**Search over biaxial strain in the (0001) plane for the target density of Al3B3SbP2N3 (P31m)**

Objective: find the biaxial strain in the (0001) plane at which the density of Al3B3SbP2N3 (P31m) reaches 3.79 g/cm³, within 0.01 g/cm³. Method: HSE06 calculations in VASP. Calculations can be carried out for -0.75, 0, +0.75 and +1.5 % only, and at no other setting.

Starting at 0 %, the calculation gives 3.83 g/cm³. Stretching a crystal usually lowers its density. With the value too high, this points to +0.75 % as the next setting. Result: 3.78 g/cm³. This satisfies the tolerance, so no further runs are needed. Total: two runs. Interpolating between the runs places the exact value of 3.79 g/cm³ near +0.600 %.